The goal is a minimum direct gap of 5.423 eV for MgAl2O4 (spinel), within 0.020 eV. We vary the biaxial strain in the (001) plane and calculate with TPSS in VASP. Calculations are available only at -4.5, -3, -1.5 and 0 %.

The first run, at -3 %, gives 5.582 eV.

This exceeds the target. A single run gives no direction. At -4.5 %, the result is 5.686 eV.

The value moved away from the target. We go to the other side, to -1.5 %, and obtain 5.467 eV.

The value moved the right way but not far enough. Going on to 0 % gives 5.356 eV.

No setting meets the tolerance. The target of 5.423 eV lies between the results for -1.5 % and 0 %, two neighbouring settings. The closer one is -1.5 %, with 5.467 eV. A straight line between the two results reaches the target near -0.9 %.